# Crystals that contain cadmium: locating a crystal by its effective hole mass

Which of these 13 crystals that contain cadmium reaches an effective hole mass of 2.405 mₑ, to within 0.070 mₑ? Candidates were calculated one by one, LDA in CP2K. Geometries come from an earlier relaxation with PBE.

The table lists the band gap for each candidate, from previous calculations.

```
candidate           band gap (eV)
MgCd4Te5 (Imm2)              0.70
Cd4B3SbO10 (Cm)              1.63
Mg3CdO4 (P2/m)               1.57
MgZn2CdO4 (P3m1)             0.31
Zn2Cd4Se3S3 (P3m1)           0.32
MgZn2CdO4 (Cm)               0.67
CdS (P6_3mc)                 0.73
Mg3CdGe4O8 (Pm)              1.25
ZnCd5Se6 (R3)                0.32
MgZnCdO3 (Cm)                0.61
MgZn2CdO4 (Pm)               0.57
Mg3Zn2CdO6 (P3m1)            0.70
Ca2Zn2CdO5 (R3m)             0.86
```

Previous results for crystals that contain cadmium say that a larger band gap mostly means a larger effective hole mass, at least within this group. The search relies on that. MgCd4Te5 first: 0.159 mₑ. That is below target. Next is Cd4B3SbO10, with a larger band gap of 1.63 eV. Result: 2.401 mₑ. That is close enough to 2.405 mₑ to be within the tolerance, so this crystal is the one sought.